Finding the pressure that gives RuSe2 (Pa-3) a chosen Grüneisen parameter

My aim was to find the pressure for which the Grüneisen parameter of RuSe2 (Pa-3) comes to 1.48 with an accuracy of 0.01. I did this with PBEsol in Quantum ESPRESSO 7.5. Only 0, 1.5, 3, 4.5 and 6 GPa could be used as settings in my runs.

I began with a run at 1.5 GPa, which gave 1.50.

With the value too high and only one point so far, I needed a second run to see the trend. At 4.5 GPa I got 1.46.

A linear estimate from the last two runs put the target at about 3.0 GPa. I could not use that value exactly, so I ran 3 GPa instead and obtained 1.48.

The result is within the tolerance, which ended the search after three runs.